For Sc2GaInCd2O8 (C2/m), the mean nearest-neighbour distance should come to 2.087 Å, within 0.001 Å. Calculations with PBE in VASP 6.6.1 determine the biaxial strain in the (010) plane needed. Calculations are available only at the following settings: -3, -2, -1 and 0 %.

The search begins at 0 %, with a result of 2.106 Å. The value so far is too high. Since stretching a crystal usually moves its atoms apart, the next run moves to -1 %, which gives 2.099 Å. From the last two runs, a linear estimate gives about -2.7 %. The closest available setting, -3 %, yields 2.087 Å. With this value inside the tolerance, no further runs are needed.